This section searches 16 crystals that contain tin for a maximum zone-centre phonon frequency without LO shift of 240.7 cm⁻¹ ± 10.0 cm⁻¹. Calculations use PBE+D3(BJ) in the unnamed code, one candidate at a time.

Each candidate is listed with its known mean atomic mass.

| candidate | mean atomic mass (u) |
|---|---|
| ZnSnO2 (P4/nmm) | 54.0 |
| Sn2SeS3 (Cm) | 68.8 |
| NbSnS4 (P-3m1) | 56.6 |
| ZrSnSe4 (P2/m) | 87.6 |
| NbSnSe2S2 (P3m1) | 72.3 |
| TaSnSe4 (P-3m1) | 102.6 |
| TiSnS4 (P2/m) | 49.1 |
| PtSnTe4 (C2/m) | 137.4 |
| WSnSeS3 (P3m1) | 79.6 |
| ZnSnSe2 (R3m) | 85.5 |
| SnS2 (P6_3mc) | 60.9 |
| SiSnS4 (P-4m2) | 45.8 |
| Nb2SnS6 (P-3m1) | 55.2 |
| SnSb2O4 (R-3m) | 60.9 |
| VSn2S6 (P-3m1) | 53.4 |
| PtSnSe2S2 (Pm) | 89.3 |

For crystals that contain tin, earlier results indicate that the maximum zone-centre phonon frequency without LO shift is mostly lower where the mean atomic mass is higher. Candidates are selected accordingly.

First calculated: SnSb2O4, with a maximum zone-centre phonon frequency without LO shift of 346.7 cm⁻¹. This is too high, so a crystal with a higher mean atomic mass is next: ZnSnSe2, with 85.5 u. It gives 241.1 cm⁻¹. The crystal sought has been found, after two runs.